Using PBE+D3(BJ) in CP2K, we searched for the biaxial strain in the (001) plane at which SnSiO4 (F222) has a minimum direct gap of 2.377 eV, within 0.010 eV. Only -3, -2, -1 and 0 % are available as settings for the runs.

Starting at 0 %, we obtain 2.582 eV. Since the first run used an extreme setting and came out too high, the search could only continue in one direction. -1 % was next and gave 2.526 eV. A straight line through the last two runs reaches the target at about -3.7 %. The nearest available setting is -3 %, which gives 2.384 eV. The search stops here, since the result matches 2.377 eV within the tolerance.